**Finding the right elastic constant C12 among crystals of space group P-4m2**

Among 11 crystals of space group P-4m2, is there one whose elastic constant C12 comes to 25 GPa, within 2 GPa? The elastic constant C12 of each candidate is worked out in turn, using PBEsol in VASP.

Here are the candidates alongside their mean nearest-neighbour distance, as found in earlier calculations.

| candidate | mean nearest-neighbour distance (Å) |
|---|---|
| ZnCdO2 | 2.0362 |
| ZrHfSn2O8 | 2.0535 |
| Sc2AlInN4 | 2.0388 |
| Cd2TeS | 2.6219 |
| ZnCd2HgTe4 | 2.7504 |
| Pt2IN | 2.2100 |
| Si2GeSn | 2.4684 |
| Al2SbP | 2.4727 |
| Al2AsP | 2.4000 |
| Al4Bi2SbAs | 2.6297 |
| Cd2TeSe | 2.6953 |

Previous results for crystals of space group P-4m2 suggest a useful rule: where the mean nearest-neighbour distance is larger, the elastic constant C12 is mostly lower. The search makes use of this.

We start with Al2AsP, which gives 34 GPa. To bring the value down, the next choice has a larger mean nearest-neighbour distance: Al2SbP, at 2.4727 Å, giving 29 GPa. That is too high, so the next candidate should have a larger mean nearest-neighbour distance: Cd2TeS, with 2.6219 Å. It gives 31 GPa. The result for Cd2TeS is further from the target than before, against the rule of thumb, which means the mean nearest-neighbour distance does not tell the whole story. The search goes on regardless. To bring the value down, the next choice has a larger mean nearest-neighbour distance: Cd2TeSe, at 2.6953 Å, giving 28 GPa. Too high, so we turn to a larger mean nearest-neighbour distance, choosing ZnCd2HgTe4 (2.7504 Å), which gives 25 GPa. With that result, the search has found its crystal, after five runs.